At which pressure does the lattice parameter c of SiGeO4 (Cmmm) come to 2.8234 Å, within 0.0006 Å? Calculations with rigid-ion Morse in LAMMPS 22 Jul 2025 answer this. The accessible settings are limited to 0, 1.5, 3 and 6 GPa.

A first calculation at 1.5 GPa returns 2.8203 Å.

Status: too low. Because pressure usually shortens the lattice parameters, the search moves to 0 GPa, which yields 2.8235 Å. The target of 2.8234 Å is met within tolerance, and the search stops here.